Which of 15 films that contain germanium has a work function of 5.46 eV within 0.04 eV? Candidates are calculated one at a time with PBE in GPAW. Mean nearest-neighbour distance for each candidate, from earlier calculations:

```
candidate        crystal structure                     film  mean nearest-neighbour distance (Å)
Co2SiGe(001)                  P2_1                    4.5 Å                                 2.29
Ni2SiGe(110)                  Pmm2                    4.6 Å                                 2.35
VGeO4(010)                    Cmmm                   12.9 Å                                 1.87
LaRhGe3(100)                  I4mm                    6.7 Å                                 2.60
RhGe(11-20)               wurtzite                    5.6 Å                                 2.45
ScAuGe(110)           half-Heusler                    6.7 Å                                 2.71
WSiGe(110)                       –   9 Å, Ge at the surface                                 2.56
TiTaSi2Ge2(100)                 C2                    8.6 Å                                 2.61
MoGe2(001)                       –  12 Å, Ge at the surface                                 2.68
LiBe2GePb(100)              P4/nmm                    5.9 Å                                 2.42
SiGeSn2(100)                     –  11 Å, Ge at the surface                                 2.77
Si6GeC(11-20)                 P3m1                    5.5 Å                                 2.19
TiTaNbGe6(001)                   –  14 Å, Ti at the surface                                 2.63
Ru2SiGe(100)                  P2_1                   14.4 Å                                 2.44
Ni2Ge3(10-10)                P-3m1                    7.0 Å                                 2.34
```

Guide for films that contain germanium: a larger mean nearest-neighbour distance mostly means a smaller work function, according to earlier results.

First run: Ru2SiGe(100), giving 4.56 eV. The result is below the target, so the next candidate has a smaller mean nearest-neighbour distance: VGeO4(010), at 1.87 Å. It gives 5.48 eV. This crystal meets the target of 5.46 eV within tolerance. The search ends after two runs.